Tuning the lattice thermal conductivity at 300 K of SiC (zinc blende) through the strain along [001] under uniaxial stress

At what strain along [001] under uniaxial stress does the lattice thermal conductivity at 300 K of SiC (zinc blende) come to 475 W/(m K), within a tolerance of 1 W/(m K)? This is settled by calculations at the PBEsol level in GPAW 26.7.0. Calculations are, however, available only at -3, -2, -1 and 0 %, so the answer must be drawn from these settings alone.

A first calculation at -2 % produces 483 W/(m K). To learn how the value responds, a second calculation is carried out at 0 %, the first having come out too high. It yields 464 W/(m K). A straight line through the last two runs reaches the target at about -1.2 %. The nearest available setting is -1 %, which gives 475 W/(m K). The target of 475 W/(m K) is thereby met to within the tolerance, and the search stops here.